Using SIESTA at the revPBE+D3 level, we search for the biaxial strain in the (010) plane that brings the density of Mg3Cd4HgSe8 (Pm) to 5.11 g/cm³ within 0.01 g/cm³. We considered exclusively the values -2, -1, 0, +1 and +2 %.

At 0 %, the initial calculation yields 5.15 g/cm³.

At this stage the result is too high. It is known that stretching a crystal usually lowers its density. The search therefore moves to +1 %, which yields 5.12 g/cm³. This value is within the tolerance, and the search stops here after two runs.